We search 13 crystals of four elements for a crystal with a band gap of 2.201 eV, accepting deviations up to 0.200 eV. Each candidate is calculated separately with r2SCAN+D4 in the unnamed code.

The candidates are listed below together with their mean atomic mass, which is known beforehand.

```
candidate    structure  mean atomic mass (u)
Ag2Bi2SeS3        R-3m                   101
GaIn3Cd2O8        R-3m                    55
Ga4CN2O          I-42m                    42
H4CSN2          P2_1/c                    10
Ca4InAuN2         Amm2                    63
GaInSeS          P-6m2                    74
Al2InBi2As          Cm                   110
Mg2CdHg2Te5       C222                   120
Al2GaBiAs2        P3m1                    80
Zn2GaIn3O8        R-3m                    48
Ga8As4P3N          R3m                    60
Al2Ga2SiO8        C2/m                    27
Ga5SbAsP3          R3m                    64
```

For crystals of four elements, earlier results indicate that a higher mean atomic mass mostly comes with a smaller band gap, so the next candidate is picked accordingly.

We begin with Ga5SbAsP3, and the calculation gives 0.192 eV. This is too low, so the next candidate should have a lower mean atomic mass. We choose H4CSN2, whose mean atomic mass is 10 u, and obtain 4.694 eV. From the last two results on a straight line, the target lies at about 40 u in mean atomic mass. The run on Ga4CN2O (42 u) gives 2.039 eV. The crystal therefore matches the target within the tolerance and is the one the search was looking for.